We run VASP 6.6.1 with PBE on ZrO2 (P4_2/nmc) and change the biaxial strain in the (001) plane until the density lands on 5.62 g/cm³, within 0.03 g/cm³. Here the calculations cover -3, -1.5, 0, +1.5 and +3 % and no other settings.

We begin with 0 %, which gives 5.91 g/cm³. Right now we are too high. Here the physics helps: stretching a crystal usually lowers its density. That points us to +1.5 %, which gives 5.76 g/cm³. Fitting a straight line to the last two results, we land at roughly +2.9 %. The closest setting is +3 %, and there we get 5.62 g/cm³. We now hit 5.62 g/cm³ within the tolerance, which finishes the search after three runs.